The aim is to find the biaxial strain in the (001) plane that brings the volume per atom of Ni3PdSi2Ge2 (Pm) to 13.64 Å³ with a tolerance of 0.02 Å³. Calculations are carried out at the MACE-MPA-0 level in MACE. The settings considered here are limited to -1, 0, +1 and +2 %.

A first run is performed at 0 % and gives 13.52 Å³.

The present value is too low. Because stretching a crystal usually gives it more volume, the appropriate next setting is +2 %, and this yields 13.76 Å³.

A linear estimate based on the last two runs places the target near +1.0 %. The closest setting available is +1 %, which yields 13.64 Å³.

This value meets the target within the tolerance, and no further calculations are required.